We have 9 crystals that contain nitrogen. We want one with an effective hole mass of 0.51 mₑ, give or take 0.03 mₑ. Each candidate is calculated in turn, using LDA in SIESTA. Keep in mind where the structures come from. They were relaxed earlier with r2SCAN.

We already know the band gap of every candidate from earlier calculations. Here they are.

| candidate | band gap (eV) |
|---|---|
| Zr3Si3N8 (R3) | 2.309 |
| Sc2AlInN4 (C2/m) | 1.453 |
| Sc3GaN4 (C2/m) | 0.456 |
| Y2In3BN6 (Cm) | 0.635 |
| Y2Sc4Al3InN10 (C2/m) | 0.885 |
| YScIn2N4 (R-3m) | 1.826 |
| Y2Sc4AlGaN8 (P1) | 0.427 |
| Ga3InN4 (Cm) | 1.063 |
| ZrHfN2O (Cm) | 1.693 |

We can use a trend seen in crystals that contain nitrogen. Those with a larger band gap mostly have a larger effective hole mass.

We start with Y2In3BN6. The result is 1.16 mₑ. Too high, so the next pick has a smaller band gap. That is Y2Sc4AlGaN8, at 0.427 eV, and it comes out at 0.51 mₑ. We have found the crystal we were looking for. The search is over.